Calculations with PBE in VASP 6.6.1 are used to find the pressure that brings the mean nearest-neighbour distance of AuHg2Bi (F-43m) to 3.086 Å within 0.004 Å. Calculations are available only at the following settings: 0, 1.5, 3 and 6 GPa.

The first run, at 3 GPa, gives 3.127 Å. The value so far is too high. Since pressure usually brings the atoms closer together, the next run uses 6 GPa, which gives 3.088 Å. This meets the tolerance, and the search is complete after two runs.